This search looked among 10 crystals of space group Cc that contain selenium for one with a band gap of 2.535 eV, within 0.070 eV. Candidates were calculated one after another using r2SCAN in GPAW 26.7.0. Each candidate's mean atomic mass was known beforehand, as listed here.

```
candidate    mean atomic mass (u)
Ga2Se3                         75
Zn4Se3S                        66
Al2Se3                         58
InCuSeS                        72
GaCuHg2Se3S                   100
SnSeS                          77
SiGeSnSe6                      77
AlAgSeS                        61
AlAuSeS                        84
AlCuSeS                        50
```

Earlier results for crystals of space group Cc that contain selenium showed that those with a higher mean atomic mass mostly had a smaller band gap. This guided the choice of candidates.

1. The first calculation, for Zn4Se3S, gave a band gap of 2.000 eV.
2. The result was below the target, and the next candidate was chosen with a lower mean atomic mass. This was Al2Se3 (58 u), which gave 2.529 eV.

This was the crystal that had been looked for, and the search ended after two runs.